# Candidates with a given band gap on the k-point mesh from crystals of four elements

Among 13 crystals of four elements, one with a band gap on the k-point mesh within 0.10 eV of 1.56 eV is sought. Calculations with PBE+U in VASP are run for one candidate at a time. Zero stands for any gap under 0.1 eV.

Listed below is the formation energy of the candidates, as found in earlier calculations.

\begin{tabular}{lr}
\hline
candidate & formation energy (eV/atom) \\
\hline
Ba4Sc2Ni2O9 (Fmmm) & -2.795 \\
Sr2MnFeO5 (Fmmm) & -2.480 \\
RbNiMo2O7 (P2/c) & -1.915 \\
KVTl2F6 (P-1) & -2.766 \\
Cs4CdCo3F12 (C2) & -2.666 \\
EuCo4Rh4Ir4 (I4/mmm) & 0.130 \\
Li2CrHgF7 (Ima2) & -2.702 \\
KZnCrF6 (Imma) & -2.937 \\
SrMn4Cu3O12 (Im-3) & -1.712 \\
KCdNiF6 (Imma) & -2.411 \\
CoAuPO4 (Cmcm) & -1.585 \\
CoWO3F2 (Cmcm) & -2.234 \\
Ni4GeSnO8 (F-43m) & -1.619 \\
\hline
\end{tabular}

Within crystals of four elements, earlier results point to a smaller band gap on the k-point mesh for those with a higher formation energy, in most cases. This serves as a guide in the search.

The first candidate is Ba4Sc2Ni2O9, and its band gap on the k-point mesh comes out as 2.06 eV. With the result too high, KCdNiF6 follows, having a higher formation energy of -2.411 eV/atom. It gives 2.04 eV. The result exceeds the target. Moving to a higher formation energy, the next candidate is CoWO3F2 (-2.234 eV/atom), which gives 2.84 eV. This does not fit the rule of thumb: the result for CoWO3F2 is further from the target, showing that formation energy alone does not settle it. The search continues. Since the value is above the target, a candidate with a higher formation energy is chosen: Ni4GeSnO8, at -1.619 eV/atom. Its result is 1.61 eV. The search ends here, since this crystal meets the target of 1.56 eV.